I ask which of 16 crystals that contain scandium has an elastic constant C11 of 160 GPa, within 9 GPa, and calculate the elastic constant C11 for one candidate at a time with SevenNet-l3i5+D3(BJ) in SevenNet. The volume per atom of each candidate is known from earlier calculations and is listed below.

```
candidate          volume per atom (Å³)
LuScBr2O2 (P4mm)                 18.724
La5ScO9 (R3)                     15.739
Sc3InO6 (R3)                     12.069
ScGaCu2O4 (P-3m1)                11.886
LuScNi2Sb2 (R3m)                 19.112
YSc4N5 (R-3m)                    11.816
Sc3Zn2AlO8 (R-3m)                11.350
Sc8AlGaN10 (R-3m)                10.749
ScAlGa2O6 (R3)                    9.942
ScZrTiTaO8 (I-4)                 10.646
ScGaIn2O6 (R3)                   11.891
ScAl2GaO6 (P-3m1)                10.086
Sc4InN5 (I4/mmm)                 11.550
ScGa2InO6 (P-3m1)                11.441
ScAlCu2O4 (P-3m1)                11.318
ScAlO3 (R32)                     10.140
```

For crystals that contain scandium, earlier results show that a lower elastic constant C11 mostly comes with a larger volume per atom. This guides my choice among the candidates.

The first candidate is ScZrTiTaO8, and its elastic constant C11 comes out as 350 GPa. Since the result lies above the target, I choose a candidate with a larger volume per atom. It is LuScBr2O2 (18.724 Å³), and the result is 155 GPa. With this result the crystal matches the target, and I stop.